The task is to find the biaxial strain in the (0001) plane at which Mg2AsCl (P3m1) has a minimum optical phonon frequency of 77 cm⁻¹, to within 1 cm⁻¹. The calculations use PBEsol in GPAW. Calculations are available only at the following settings: -2.4, -1.2, 0, +1.2 and +2.4 %.

The search starts at 0 %, and the value there is 72 cm⁻¹. Too low so far. A second point is needed to see the direction, and the run at -1.2 % gives 74 cm⁻¹. Drawing a straight line through the last two points gives about -3.0 % for the target. The nearest setting we can use is -2.4 %. It gives 77 cm⁻¹. The value is within the tolerance, which completes the search after three runs.